## Matching a wanted bulk modulus across crystals that contain aluminium

Among 12 crystals that contain aluminium, we look for one with a bulk modulus of 152 GPa, to within 6 GPa. Candidates are calculated one after another with PBE in VASP. Previous calculations supply the formation energy for all candidates. They are collected in the following table.

| candidate | structure | formation energy (eV/atom) |
|---|---|---|
| Al5Ni | P4/mmm | −0.211 |
| Al2CoIr | Heusler | −0.785 |
| AlNiCu | Imm2 | −0.349 |
| AlB3N4 | P-43m | −0.958 |
| InAlN2 | P3m1 | −0.534 |
| GaAlN2 | P3m1 | −0.930 |
| Al2Ni | Immm | −0.397 |
| Al4P3N | Amm2 | −0.607 |
| YAl2N3 | P-3m1 | −1.153 |
| AlGa2N3 | I-4m2 | −0.769 |
| Al2SbP | P3m1 | −0.304 |
| La3AlB | Pm-3m | −0.028 |

The choice of candidate rests on a trend from earlier results for crystals that contain aluminium. Those with a higher formation energy mostly show a lower bulk modulus. First comes GaAlN2, whose bulk modulus is 183 GPa. Too high, so we move to a higher formation energy. For Al2CoIr, with −0.785 eV/atom, the result is 203 GPa. Against the rule of thumb, Al2CoIr moved the value away from the target. The formation energy alone does not decide the outcome. To bring the value down, InAlN2 (formation energy −0.534 eV/atom, so higher) is tried: 150 GPa. This crystal is the one sought, and the search ends.